This entry searches 11 crystals of space group R3m that contain chlorine for a formation energy of -0.75 eV/atom within 0.08 eV/atom, calculating one candidate at a time by PBEsol in GPAW 26.7.0.

Earlier calculations give the following values of mean nearest-neighbour distance for the candidates.

| candidate | mean nearest-neighbour distance (Å) |
|---|---|
| KYBr2Cl2 | 2.8359 |
| Cd2PCl | 2.5194 |
| RbYBr2Cl2 | 2.8516 |
| NaYBr2Cl2 | 2.8096 |
| AgAuCl2 | 2.5551 |
| BaHfPCl | 2.7321 |
| In2Pd3PCl | 2.4433 |
| Cd2BiCl | 2.7862 |
| CsYBr2Cl2 | 2.8725 |
| LaLuPCl | 2.7421 |
| Na2TeBr3Cl3 | 2.6841 |

Earlier results for crystals of space group R3m that contain chlorine show that those with a larger mean nearest-neighbour distance mostly have a lower formation energy, and I use this to guide the choice. BaHfPCl comes first and gives -1.23 eV/atom. The result stays under the target, so the next candidate should have a smaller mean nearest-neighbour distance. For Na2TeBr3Cl3, with 2.6841 Å, I get -1.06 eV/atom. A straight line through the last two results puts the target at a mean nearest-neighbour distance of about 2.5966 Å. Of the candidates left, AgAuCl2 comes nearest with 2.5551 Å, and it gives -0.14 eV/atom. After three runs, I have not found a suitable crystal. The results and the search rule place the mean nearest-neighbour distance of the wanted crystal between 2.5551 Å and 2.6841 Å, and no candidate left untried lies in that interval. The nearest value I obtained was -1.06 eV/atom, for Na2TeBr3Cl3.